Calculations with HSE06@PBE in GPAW, one candidate at a time, are used to find which of 14 crystals that contain tin has a minimum direct gap of 2.8 eV, within 0.1 eV. The crystal structures used here had been relaxed beforehand with PBE+D3(BJ). We already know the mean atomic mass of all candidates:

| candidate | structure | mean atomic mass (u) |
|---|---|---|
| Sn2Se3S | Pm | 84.4 |
| ZrSnN2Cl2 | C2/m | 51.5 |
| HfSn2S6 | R-3 | 67.6 |
| HfSn3Se4S4 | Pm | 81.6 |
| ZrSnO4 | P-3m1 | 45.7 |
| SnPbAsP | R3m | 108.0 |
| Pt2Sn2SeS7 | P3m1 | 77.6 |
| PtSn2SeS5 | Cm | 74.6 |
| ZnSnS2 | Cm | 62.1 |
| Sn3Se2S4 | P-3m1 | 71.4 |
| SnSeS | Pm | 76.6 |
| PtSnSeS3 | P3m1 | 81.5 |
| SnO | Pmn2_1 | 67.4 |
| MgSnO3 | P4mm | 38.2 |

Earlier calculations on crystals that contain tin show that the minimum direct gap mostly decreases as the mean atomic mass increases. This rule, which we apply only to crystals that contain tin, guides the choice.

The first candidate is PtSn2SeS5, and its minimum direct gap comes out as 1.7 eV.

Too low. We therefore choose ZrSnO4, whose mean atomic mass is lower (45.7 u), and find 3.7 eV.

Drawing a straight line through the last two points, we expect the target near a mean atomic mass of 58.7 u. The closest remaining candidate is ZnSnS2, at 62.1 u, which yields 2.1 eV.

A straight line through the last two results puts the target at a mean atomic mass of about 54.9 u. Of the remaining crystals, ZrSnN2Cl2 comes nearest (51.5 u), and it gives 2.8 eV.

That matches the target of 2.8 eV, and the search is complete.